A target longitudinal speed of sound among crystals of three elements

Which of 10 crystals of three elements has a longitudinal speed of sound of 4.4 km/s, within 0.2 km/s? We calculate the longitudinal speed of sound for one candidate at a time with PBEsol in Quantum ESPRESSO 7.5.

Earlier calculations give the mean nearest-neighbour distance of each candidate, as listed below.

```
candidate  structure  mean nearest-neighbour distance (Å)
NaMgSb        P4/nmm                                2.976
Cd4TeS3         P3m1                                2.557
ZnCd3S4        P-4m2                                2.455
ScSbO4          Cmmm                                2.005
Ca3GeSe4       Pm-3m                                2.905
ZrSiO4      I4_1/amd                                1.714
NaLiSe        P4/nmm                                2.687
Mg2TeSe        I-42d                                2.632
Y3Mg2Tl        P-3m1                                3.170
InAlN2          P3m1                                1.954
```

Earlier work on crystals of three elements suggests a helpful rule for them: where the mean nearest-neighbour distance is larger, the longitudinal speed of sound is mostly lower. This guides the choice.

1. Our first calculation, for InAlN2, yields 6.9 km/s.
2. With the result above the target, we try Mg2TeSe, whose mean nearest-neighbour distance of 2.632 Å is larger. Its result is 4.1 km/s.
3. A linear estimate from the last two results points to a mean nearest-neighbour distance near 2.559 Å. The nearest remaining candidate is Cd4TeS3, at 2.557 Å, which yields 3.8 km/s.
4. Against the rule of thumb, the result for Cd4TeS3 moved away from the target, so the mean nearest-neighbour distance is clearly not all that counts. The search continues. With the result below the target, we try ZnCd3S4, whose mean nearest-neighbour distance of 2.455 Å is smaller. Its result is 4.4 km/s.

So this crystal is the one sought, found in four runs.